A crystal with a surface energy of 1.77 J/m², within a tolerance of 0.04 J/m², is sought among 10 films with (10-10) faces that contain palladium. Calculations are performed one crystal at a time, with PBE in VASP. The mean nearest-neighbour distance of each candidate is known from earlier calculations and is listed below.

| candidate | crystal structure | film | mean nearest-neighbour distance (Å) |
|---|---|---|---|
| Pd(10-10) | hcp | 4.8 Å | 2.701 |
| CoPd(10-10) | R-3m | 5.4 Å | 2.484 |
| PdSb(10-10) | NiAs type | 14.3 Å | 2.735 |
| AuPdSn2(10-10) | P-3m1 | 11.0 Å | 2.764 |
| Co2Pd(10-10) | CdI2 type | 6.8 Å | 2.427 |
| FePd(10-10) | R-3m | 5.5 Å | 2.533 |
| TiPdGe(10-10) | P-62m | 9.6 Å | 2.568 |
| PdBi(10-10) | NiAs type | 11.2 Å | 2.834 |
| NiPd(10-10) | R-3m | 6.2 Å | 2.500 |
| Ni2Pd(10-10) | CdI2 type | 6.9 Å | 2.452 |

In earlier results for films with (10-10) faces that contain palladium, the mean nearest-neighbour distance and the surface energy mostly move in opposite directions: a larger mean nearest-neighbour distance goes with a lower surface energy. This trend is used in selecting the next candidate.

The search begins with TiPdGe(10-10), giving 1.69 J/m².

As the last result is too low, FePd(10-10), with a smaller mean nearest-neighbour distance (2.533 Å), was calculated next and gave 1.62 J/m².

Against the expected trend, FePd(10-10) moved the value further from the target. Factors other than the mean nearest-neighbour distance therefore play a part, and the search goes on. Being below the target, the result points to a smaller mean nearest-neighbour distance. For CoPd(10-10) (mean nearest-neighbour distance 2.484 Å), the calculation gave 1.66 J/m².

To bring the value up, the next pick had a smaller mean nearest-neighbour distance. It was Ni2Pd(10-10), whose mean nearest-neighbour distance was 2.452 Å, and the result was 1.76 J/m².

The target of 1.77 J/m² is thereby met within the tolerance, and this crystal is identified as the one sought.